A hunt through crystals that contain hafnium for a given maximum zone-centre phonon frequency without LO shift

Among 8 crystals that contain hafnium, we search for one with a maximum zone-centre phonon frequency without LO shift of 810 cm⁻¹, within 20 cm⁻¹, calculating each candidate in turn with PBE in VASP.

The table below shows the mean nearest-neighbour distance of every candidate, taken from earlier calculations.

```
candidate      structure  mean nearest-neighbour distance (Å)
HfZnP2               R3m                               2.4396
SrHfSb2Te2          P4mm                               3.0810
Ba2HfTiO6          Fm-3m                               2.1940
HfS2               Fd-3m                               2.5544
HfMoSi      half-Heusler                               2.6646
HfAl2SnO6         P4/mmm                               1.9933
MgHfTlAg           F-43m                               3.0064
SrHfTiPbO6         F-43m                               2.1622
```

In earlier results for crystals that contain hafnium, candidates whose mean nearest-neighbour distance is larger mostly have a maximum zone-centre phonon frequency without LO shift that is lower. This guides which one the search tries.

We begin with MgHfTlAg, which gives 196 cm⁻¹. Too low. We turn to Ba2HfTiO6, whose mean nearest-neighbour distance is smaller at 2.1940 Å, and obtain 758 cm⁻¹. A linear estimate places the target at a mean nearest-neighbour distance of about 2.1188 Å. The candidate nearest to that is SrHfTiPbO6, at 2.1622 Å, and it gives 812 cm⁻¹. With that, the search finds its crystal and ends.